### Biaxial strain in the (0001) plane as a means of setting the minimum optical phonon frequency of HfN (NiAs type)

At which biaxial strain in the (0001) plane does the minimum optical phonon frequency of HfN (NiAs type) reach 133.07 cm⁻¹, within 0.50 cm⁻¹? Calculations with PBE in VASP are used to answer this. Calculations are available at -3, -2, -1 and 0 % and at no other settings.

At -2 %, the starting point, the result is 130.25 cm⁻¹.

This is too low. Since a single run does not show in which direction to move, a second run is made at -3 %. It gives 133.03 cm⁻¹. That is close enough to the target of 133.07 cm⁻¹, so no further run is needed.